Among 10 crystals that contain strontium, the goal is a formation energy of -0.53 eV/atom, within 0.10 eV/atom. Candidates are calculated individually with PBE+rVV10L using VASP 6.6.1.

From earlier calculations, the volume per atom of each candidate is already known:

| candidate | volume per atom (Å³) |
|---|---|
| Sr2TiSnO6 (P4/mmm) | 12.97 |
| Sr5AlHg4 (P4/mmm) | 31.22 |
| SrCaHfRuO6 (I-4) | 12.65 |
| Sr2ZrTiO6 (P4mm) | 13.39 |
| Sr2HfRuO6 (I4/m) | 13.01 |
| Sr2TiPbO6 (P4mm) | 14.70 |
| SrGa2 (P6/mmm) | 25.88 |
| Sr2TiRuO6 (I4/m) | 12.14 |
| Sr5AlCd4 (P4/mmm) | 32.30 |
| Sr2HfTiO6 (P4mm) | 13.15 |

To choose the next candidate, it helps that for crystals that contain strontium a larger volume per atom has mostly gone with a higher formation energy in earlier results.

1. First up is Sr2TiPbO6, and its formation energy is -2.45 eV/atom.
2. The value is below the target. A crystal with a larger volume per atom is needed, so I took SrGa2 (volume per atom of 25.88 Å³), and it gives -0.50 eV/atom.

That is within tolerance, so this crystal is the answer to the search.